**Selection of a crystal with a given band gap from a set of crystals of space group P-4m2**

Calculations with PBE in VASP are used to find, among 8 crystals of space group P-4m2, a crystal whose band gap equals 1.191 eV to within 0.100 eV. Only one candidate is calculated at a time. All calculations were performed on structures previously relaxed with r2SCAN. For all candidates, the mean atomic mass is available beforehand. The values are listed below.

| candidate | mean atomic mass (u) |
|---|---|
| YTaGa3Ag3 | 100 |
| LuTaO4 | 70 |
| AlGaIn2Sb2As2 | 90 |
| Ag2BrCl | 83 |
| YTaO4 | 56 |
| AlGaIn2As4 | 78 |
| In2O3 | 56 |
| GaAlN2 | 31 |

The choice of the next candidate was guided by earlier results for crystals of space group P-4m2, according to which the band gap mostly falls as the mean atomic mass rises. For LuTaO4, the first candidate, the band gap is calculated to be 2.517 eV. This result is too high, so a crystal with a higher mean atomic mass is taken next: AlGaIn2Sb2As2, with a mean atomic mass of 90 u. It gives 0.000 eV. Based on a straight line through the last two values, the target lies at a mean atomic mass of approximately 81 u. The closest candidate not yet calculated is Ag2BrCl, at 83 u, and its result is 1.161 eV. The search ends with Ag2BrCl, for which 1.161 eV is obtained, meeting the target of 1.191 eV.